The task was to determine at which strain along [1-100] under uniaxial stress SiC (R3m) has a mean nearest-neighbour distance of 1.8883 Å to within 0.0002 Å. I answered it with Tersoff runs in LAMMPS 22 Jul 2025. I can only run calculations at the following settings: -1, -0.5, 0, +0.5 and +1 %.

I began with a run at 0 %, which gave 1.8876 Å. The value so far is too low. Since stretching a crystal usually moves its atoms apart, I moved to +1 %, which gave 1.8888 Å. From a straight line through the last two runs I expected the target near +0.58 %. The run at +0.5 %, the nearest setting, gave 1.8882 Å. At +0.5 % I obtained 1.8882 Å, which meets the target. In total I needed three runs.

For reference, I collect every run from this section below, in the order they were carried out.

| strain (%) | mean nearest-neighbour distance (Å) |
|---|---|
| 0 | 1.8876 |
| 1 | 1.8888 |
| 0.5 | 1.8882 |